Candidates among crystals with the rock-salt structure for a chosen minimum direct gap

This entry records a search among 11 crystals with the rock-salt structure for one with a minimum direct gap of 3.7 eV, within 0.1 eV. Candidates are calculated one after another with AM05, using VASP. The volume per atom of each candidate, known from earlier calculations, is listed below.

```
candidate  volume per atom (Å³)
BaSe                       35.7
TlI                        42.9
AlN                         8.3
SrS                        27.0
MgS                        17.4
NaI                        34.2
TlCl                       33.2
KCl                        32.0
CaS                        22.7
TlBr                       37.0
NaBr                       27.0
```

The choice is guided by earlier results for crystals with the rock-salt structure: in these, the minimum direct gap is mostly smaller where the volume per atom is larger. SrS is tried first and gives 2.9 eV. Too low, so CaS is chosen next for its smaller volume per atom of 22.7 Å³. Its result is 3.1 eV. Drawing a straight line through the two latest results gives a volume per atom of about 9.8 Å³. AlN, with 8.3 Å³, is the nearest of those remaining and gives 5.7 eV. A linear estimate from the last two results points to a volume per atom of roughly 19.4 Å³. The closest remaining candidate is MgS, at 17.4 Å³, which gives 3.7 eV. With this result the crystal sought has been found, and the search ends.